This entry documents a search for the share of Se replaced by S at which ZrHf2Se6 (single layer) attains an in-plane Young's modulus of 76.0 N/m (tolerance 0.6 N/m), using r2SCAN in the unnamed plane-wave code. Results exist for the settings 0, 33.3, 50, 83.3 and 100 % only. Intermediate settings were not computed.

The first run, at 0 %, gives 71.4 N/m.

A value that is too low at the outermost setting leaves only one direction open. This was the outcome of the first run, and the search continued with 50 %, which gave 76.4 N/m. With this result the target of 76.0 N/m is met within the tolerance, and the search ends.